**Finding the right pressure for a target maximum zone-centre phonon frequency without LO shift of TiSi2 (Fddd)**

At what pressure is the maximum zone-centre phonon frequency without LO shift of TiSi2 (Fddd) equal to 488 cm⁻¹, within 2 cm⁻¹? We settle this with PBEsol calculations in the unnamed code. Keep in mind that the runs are limited to 0, 3, 6 and 12 GPa.

At 3 GPa, the first result is 454 cm⁻¹. The value is too low, and one run alone does not show the direction, so we add a run at 0 GPa. Result: 441 cm⁻¹. A linear estimate from the last two points puts the target near 10.8 GPa, so we run at 12 GPa, the closest setting, and get 489 cm⁻¹. That is within the tolerance, so the search ends here after three runs.

Putting it all together, the runs appear below in the sequence they were carried out.

| pressure (GPa) | max. phonon at Γ, no LO shift (cm⁻¹) |
|---|---|
| 3 | 454 |
| 0 | 441 |
| 12 | 489 |